### Finding the share of Zr replaced by Pd that gives ZrCu (CsCl type) its target lattice parameter a

The question for ZrCu (CsCl type) is at which share of Zr replaced by Pd its lattice parameter a reaches 3.061 Å, within 0.009 Å. We answer it with EAM calculations in LAMMPS. The choice is restricted to the settings we can actually run, which are 0, 25, 75 and 100 %.

First up is 25 %, giving 3.150 Å.

That is too high, and one run does not show which way to move, so the second run goes at 100 %. It gives 3.011 Å.

A straight line through the last two runs reaches the target at about 73 %. The nearest available setting is 75 %, which gives 3.055 Å.

That result is within the tolerance, which wraps up the search after three runs.